This page records a search for the thickness of a film with (10-10) faces that brings the surface energy of Zr2AlC (P6_3/mmc) to 2.275 J/m² (tolerance 0.006 J/m²), using PBEsol as implemented in the unnamed plane-wave code. Runs can be carried out at 5.7, 8.5, 11.4 and 14.2 Å and at no other settings.

At 14.2 Å, the initial calculation yields 2.383 J/m².

With the first run at the outermost setting and its value too high, only settings on the opposite side are left to consider. The next run, at 11.4 Å, gives 2.377 J/m².

The last step went in the right direction but not far enough, so the next run is at 8.5 Å, which gives 2.311 J/m².

The previous step approached the target without reaching it. A run further along, at 5.7 Å, gives 2.272 J/m².

The value 2.272 J/m² obtained at 5.7 Å satisfies the target, so no further runs are required.